This section records a search among 13 crystals that contain arsenic for one with a density of 6.9 g/cm³, within 0.2 g/cm³. Each candidate was calculated in turn with PBEsol in the unnamed code.

The mean atomic mass of each candidate is already known and is listed below.

```
candidate,structure,mean atomic mass (u)
GaCu4AsO8,I-4m2,38
AlGaInAs3,P3m1,73
AlGa3As2P2,Cm,56
Mo2SbAs,P-6m2,97
EuCd2As2,P-3m1,105
Al2GaIn3As4P2,P1,69
EuZn2As2,P-3m1,87
Ca4As2O,I4/mmm,47
Ga7Sb2As4P,R3m,76
Al6BiSbAs4,C222,66
Ca2AsH,P4/mmm,39
Al5In2Sb4AsP2,Cm,71
Sr2Ti2As2OF2,I4/mmm,53
```

I relied on a trend seen in earlier results for crystals that contain arsenic: where the mean atomic mass is higher, the density is mostly higher as well.

For the first candidate, GaCu4AsO8, the density is 5.7 g/cm³. That is too low, so I turned next to a crystal with a higher mean atomic mass: AlGa3As2P2, whose mean atomic mass is 56 u. It gives 4.3 g/cm³. The result for AlGa3As2P2 moved away from the target, against the rule of thumb, so the mean atomic mass is not all that counts. I continue the search. Since the result is too low, the next candidate has a higher mean atomic mass. I chose EuZn2As2 (87 u), which gives 6.9 g/cm³. This crystal is the one I was looking for.